# A target mean nearest-neighbour distance among crystals of space group P3m1

Among 11 crystals of space group P3m1, we seek one with a mean nearest-neighbour distance of 2.3409 Å, allowing a deviation of 0.0200 Å. Each candidate is calculated separately with PBE, using VASP.

Before any calculation of the target property, the mean atomic mass of every candidate was already available, as listed below.

```
candidate	mean atomic mass (u)
MgCuSe2	61
CoNiSi	49
ReWMoS9	63
Ru2Mo2P3C	62
HgCdTe2	142
AlCu2Ag	65
Cu6SeS5	52
Mg3Te2Se	68
Ga6AsP5	54
CaAl2SiPb	66
Al3Ga2InN6	35
```

Earlier results for crystals of space group P3m1 show that those with a higher mean atomic mass mostly have a larger mean nearest-neighbour distance, and this guided the choice of candidates.

A first calculation, for CaAl2SiPb, returns 2.6988 Å. Being above the target, this calls for a lower mean atomic mass. The next candidate is therefore CoNiSi, whose mean atomic mass of 49 u leads to 2.3283 Å. The target is met by CoNiSi, with 2.3283 Å. This took two runs in all.